Using GFN1-xTB in tblite 0.8.0, I searched for the biaxial strain in the (100) plane that brings the in-plane stress of GaAl3As4 (Amm2) to −1.389 GPa, within 0.300 GPa. Runs can be done at -2.4, -1.2, +1.2 and +2.4 % and at no other setting.

My first run was at +1.2 %. It gave 1.386 GPa. The current value is too high. More stretching needs more tensile stress, so I chose −1.2 % as the next setting. It gave −1.408 GPa. Since this lies within the tolerance, no further runs were needed. The search took two runs in total. Between the runs, an interpolation puts the exact value of −1.389 GPa at about −1.18 %.